**Finding a target effective hole mass among crystals that contain fluorine**

Which of these 16 crystals that contain fluorine has an effective hole mass of 2.0 mₑ, within 0.1 mₑ? To find out, we calculate the effective hole mass candidate by candidate, with PBEsol in VASP.

From earlier calculations, the minimum direct gap of each candidate is already known. The values are listed below.

\begin{tabular}{lr}
\hline
candidate & minimum direct gap (eV) \\
\hline
Cs2NaBiF6 (Fm-3m) & 5.163 \\
La2Sc2N3F3 (Pm) & 2.006 \\
Al2InF9 (P4/mmm) & 5.131 \\
CdF2 (P6\_222) & 3.708 \\
Y4N3F3 (C2) & 1.873 \\
Ba3Y2O5F2 (I4/mmm) & 3.760 \\
Li4AgF5 (I4/mmm) & 2.548 \\
SrAgTeF (P4/nmm) & 1.327 \\
CsGeI2F (Pm) & 0.905 \\
BaAuSF (P4/nmm) & 0.506 \\
MgHF (half-Heusler) & 4.122 \\
CaCdF4 (P4/mmm) & 4.284 \\
PbIF (P4/nmm) & 1.802 \\
ZnF2 (P3\_121) & 3.744 \\
CsBiF4 (R-3m) & 4.596 \\
Cs2AgBiF6 (Fm-3m) & 3.313 \\
\hline
\end{tabular}

To choose among the candidates, we use a trend seen in earlier results for crystals that contain fluorine: those with a larger minimum direct gap mostly show a larger effective hole mass.

We start the search with Li4AgF5 and obtain 1.0 mₑ. We are below the target, and a crystal with a larger minimum direct gap comes next: CdF2, at 3.708 eV. Its result is 2.0 mₑ. With this, the target of 2.0 mₑ is met, and the search among the crystals ends.